**Notes on biaxial strain in the (001) plane and the target density of Ga2O3 (C2/m)**

The density of Ga2O3 (C2/m) should come to 6.004 g/cm³ (tolerance 0.010 g/cm³). The biaxial strain in the (001) plane is varied, and each setting is calculated with PBEsol in VASP 6.6.1. Calculations are limited to -1.6, -0.8, 0, +0.8 and +1.6 %.

The first setting tried is 0 %, which gives 5.885 g/cm³. So far the value is too low. Known from physics: stretching a crystal usually lowers its density. Next run uses -1.6 % and gives 6.011 g/cm³. Close enough to 6.004 g/cm³. Stopped after two runs.